**Screening crystals that contain phosphorus for a target minimum direct gap**

Which of the 11 crystals that contain phosphorus has a minimum direct gap of 3.457 eV, to within 0.060 eV? The minimum direct gap is calculated for one candidate at a time with PBE in Elk. These calculations start from structures that had already been relaxed with PBEsol.

The table below gives the known mean atomic mass of every candidate.

| candidate | mean atomic mass (u) |
|---|---|
| Al4As3P (P3m1) | 45 |
| BaCdPF (P4/nmm) | 75 |
| Al4As3P (Amm2) | 45 |
| Al3AsP2 (P3m1) | 36 |
| BP (zinc blende) | 21 |
| Sr3PCl3 (Pm-3m) | 57 |
| Al3AsP2 (I-4m2) | 36 |
| Mg3P2 (P-3m1) | 27 |
| LuAlP2 (P3m1) | 66 |
| CaCd2P2 (P-3m1) | 65 |
| In3AsP2 (I-4m2) | 80 |

Earlier results for crystals that contain phosphorus show that those with a higher mean atomic mass mostly have a smaller minimum direct gap, and this guides the choice of the next candidate.

For the first candidate, CaCd2P2, the result is 0.974 eV. The result lies below the target. We therefore move to a lower mean atomic mass and try BP (21 u), which gives 3.424 eV. This is the crystal the search was looking for, so it ends here.